**Which biaxial strain in the (001) plane gives Mg4VN4 (P-43m) the volume per atom we want?**

The task is to find the biaxial strain in the (001) plane at which Mg4VN4 (P-43m) has a volume per atom of 11.7 Å³, within 0.1 Å³. I use PBEsol in Quantum ESPRESSO 7.5 for the calculations. Keep in mind that the calculations cover just -2.4, -1.2, 0, +1.2 and +2.4 %. Values in between were not computed.

I start at 0 % and get 12.1 Å³. The value so far is too high. Since stretching a crystal usually gives it more volume, I know which side to search on, and I try -2.4 % next. It gives 11.7 Å³. Close enough: the search finishes here, after two runs in total.